Using LDA in CP2K 2026.2, we calculate the elastic constant C11 of candidates from a set of 8 crystals of four elements, one at a time, until one lies within 3.0 GPa of 117.5 GPa. For each candidate, the volume per atom is known from previous calculations:

| candidate | volume per atom (Å³) |
|---|---|
| GaIn2AsP2 (P3m1) | 24.0 |
| GaIn2SbP2 (P3m1) | 25.8 |
| SnPbCS (P3m1) | 22.8 |
| KYMgN2 (P-4m2) | 20.6 |
| In2CuBiSe2 (I-4m2) | 27.6 |
| GeBi2Te2Se2 (R-3m) | 27.2 |
| Mg2ZnCdO4 (P3m1) | 12.7 |
| GaIn2BiP2 (P3m1) | 26.6 |

We can use a trend from earlier results here. For crystals of four elements, those with a larger volume per atom mostly have a lower elastic constant C11.

Our first candidate, GeBi2Te2Se2, gives an elastic constant C11 of 79.4 GPa. Too low. We pick SnPbCS, whose volume per atom is smaller at 22.8 Å³, and obtain 171.1 GPa. The last two results give a linear estimate of about 25.4 Å³ for the volume per atom. Of the crystals still left, GaIn2SbP2 is closest at 25.8 Å³. Its result is 117.3 GPa. This is the one we were looking for, found after three runs.